At what pressure does the lattice parameter a of Mg4ZnCdO6 (P2/m) come to 5.26 Å, within 0.01 Å? To find out, calculations were run with SevenNet-0+D3(BJ) in SevenNet. Calculations are available only at the settings 0, 4, 8, 12 and 16 GPa.

Starting at 8 GPa, the calculation produces 5.22 Å. It is established that pressure usually shortens the lattice parameters. Since the value so far is too low, the search moved to 0 GPa, where the calculation gave 5.30 Å.

From the last two runs, a linear estimate puts the target at roughly 4.0 GPa. At 4 GPa, the nearest setting available, the result is 5.26 Å. That result is within the tolerance, and the search is complete after three runs.